This entry follows a search among 14 crystals that contain magnesium for a band gap of 2.88 eV, to within 0.20 eV. Each candidate was calculated in turn with LAK in VASP.

The mean nearest-neighbour distance of each candidate is known from earlier calculations and listed below.

```
candidate         structure  mean nearest-neighbour distance (Å)
LiMg                WC type                               3.1022
Rb2CaMgF6             Fm-3m                               2.2180
BaMgGe               P4/nmm                               3.0754
MgTe            zinc blende                               2.8228
MgMn              CsCl type                               2.8703
Mg2As2O7               C2/m                               1.7557
LiMg                  P-6m2                               3.0989
Mg3PbS4               Pm-3m                               2.7565
Mg3Pd            Cu3Au type                               2.9747
Mg3CdSeS3              Amm2                               2.4926
La2MgSiO6               R-3                               1.9739
MgSiO3                 Cmcm                               1.8466
Mg3Ti2ZnSi2O12           P1                               1.7809
MgHgSe2                 R3m                               2.6239
```

Within crystals that contain magnesium, the mean nearest-neighbour distance and the band gap have mostly moved in opposite directions in earlier results: a larger mean nearest-neighbour distance, a smaller band gap. That helps decide where to look. The first candidate is BaMgGe, whose band gap comes out at 0.00 eV. The result lies below the target. We therefore moved to a smaller mean nearest-neighbour distance and tried Mg3CdSeS3 (2.4926 Å), which gives 2.78 eV. That settles it. This crystal is the one looked for, after two runs in total.